## Finding the share of S replaced by Se at which AlAgS2 (P3m1) reaches a target lattice parameter a

This section seeks the share of S replaced by Se that brings the lattice parameter a of AlAgS2 (P3m1) to 3.522 Å, within 0.003 Å. The calculations are done with PBEsol in the unnamed plane-wave code. Within this work, runs are possible at 0, 5.56, 12.5 and 25 % and at no other settings.

First, 0 % is tried, giving 3.496 Å. Because the opening run already used the outermost setting and came out too low, the search could move in one direction only. The next run used 5.56 %, with the result 3.508 Å. According to a linear estimate from the last two runs, the target lies near 12.0 %. The closest available setting, 12.5 %, gives 3.524 Å. This is within the tolerance, so the search ends here.